Crystals that contain magnesium: looking for a chosen band gap

This search covers 14 crystals that contain magnesium. The goal is a band gap of 5.56 eV within 0.20 eV, and we calculate candidates one at a time using RPBE in GPAW. For the structures, we relied on a prior relaxation with PBEsol.

The table below lists the mean atomic mass of each candidate, which is already known.

```
candidate	mean atomic mass (u)
MgZnO2 (P3m1)	30.4
MgCrPBr (Pmm2)	46.8
Mg3B2O6 (Pnnm)	17.3
Mg2ZnCdO4 (P3m1)	36.3
MgZnO2 (Pmn2_1)	30.4
MgTa2O6 (Cmmm)	53.6
MgZn13 (Fm-3c)	62.4
BaMg2F6 (P-3m1)	33.3
MgZn4O5 (I-4)	36.6
Mg2TiSiO6 (R3)	22.1
MgPb2SeS2 (P-3m1)	97.0
MgFeCuMo (P4mm)	59.9
Mg2HfTiO6 (R3)	37.1
MgBr2 (rutile)	61.4
```

In earlier results for crystals that contain magnesium, the ones whose mean atomic mass is higher mostly have a band gap that is smaller, so the mean atomic mass is a useful guide here.

1. The first candidate is MgZnO2 (Pmn2_1), and its band gap comes out as 1.93 eV.
2. Below the target. Mg3B2O6 has a lower mean atomic mass, 17.3 u, and gives 5.65 eV.

So this is the one, and no further candidates need checking.